Using GPAW 26.7.0 with PBE+D3(BJ), we search for the share of S replaced by Te at which Sn2SeS3 (Cm) has a density of 4.849 g/cm³, to within 0.090 g/cm³. Runs can be done at 0, 33.3, 66.7 and 100 %, but not at any setting in between or beyond.

At 33.3 %, the first result is 5.545 g/cm³. That is too high, and one run does not show which way to go, so a second run is made at 66.7 %. It gives 6.194 g/cm³. The direction was wrong. Going to the other side, at 0 %, gives 4.910 g/cm³. That is close enough to the target of 4.849 g/cm³, so the search ends after three runs.